Finding the shear strain between [100] and [001] that gives BaSrZr2O6 (P4/mmm) a chosen band gap

For BaSrZr2O6 (P4/mmm), the band gap should reach 3.607 eV, within 0.010 eV. The task is to find the shear strain between [100] and [001] at which this happens. Each run is an r2SCAN+rVV10 calculation in VASP. The structures used here come from an earlier relaxation with r2SCAN. Runs are possible only at the following settings: 0, +1.8, +3.6 and +5.4 %.

The first calculation is at 0 %. The result is 3.771 eV. A value above the target at the end of the range leaves only one direction open. The run with +3.6 % comes next and gives 3.608 eV. This result is within the tolerance of the target. The search ends here.